# Mean nearest-neighbour distance of ZrTiSe4 (single layer) as a function of share of Se replaced by Te

We search for the share of Se replaced by Te that brings the mean nearest-neighbour distance of ZrTiSe4 (single layer) to 2.730 Å. The tolerance is 0.010 Å. All runs use PBE in SIESTA. Runs are possible only at 0, 25, 50, 75 and 100 %.

The search begins with a run at 100 %, which gives 2.839 Å. The first run at an extreme setting gave a value that was too high. This leaves settings on one side only. We therefore try 50 %. The result is 2.699 Å.

Since the target falls between the results at 50 % and 100 %, 75 % comes next. There the value is 2.727 Å. The tolerance is met, so the search ends. It took three runs in total. By interpolation, the value would be exactly 2.730 Å at about 75.7 %.